Finding a target minimum optical phonon frequency among crystals that contain indium

This section looks for a minimum optical phonon frequency of 67.1 cm⁻¹, within 1.0 cm⁻¹, among 12 crystals that contain indium. We compute the minimum optical phonon frequency of each candidate separately, with PET-OMat-S+D3(BJ) in UPET 0.3.1.

Earlier calculations give the bulk modulus of each candidate. The table lists these values.

```
candidate     structure  bulk modulus (GPa)
AlGaIn2Sb4        P-4m2                  45
Ga3In3Te4Se2         Cm                  22
In3AsP2              Cm                  61
Sc2Ga3InN6         P3m1                 200
AlGa4InAs6           R3                  64
AlIn3Sb2P2         Amm2                  54
GaIn5Te3Se3          Cm                  26
LiIn5Te8             C2                  25
In7Sb3As3P           P1                  49
In5As3P2             C2                  57
GaInSeS              Cm                  29
Al2InAs2N         I-4m2                  86
```

Earlier results for crystals that contain indium show that those with a higher bulk modulus mostly have a higher minimum optical phonon frequency. This guides the choice of candidate.

AlGa4InAs6 is calculated first. It gives 47.9 cm⁻¹. Too low. The next candidate should have a higher bulk modulus. Al2InAs2N, at 86 GPa, gives 52.9 cm⁻¹. The value falls short of the target. A higher bulk modulus is called for. Sc2Ga3InN6 has 200 GPa and gives 67.4 cm⁻¹. This crystal meets the target of 67.1 cm⁻¹. No more candidates need testing.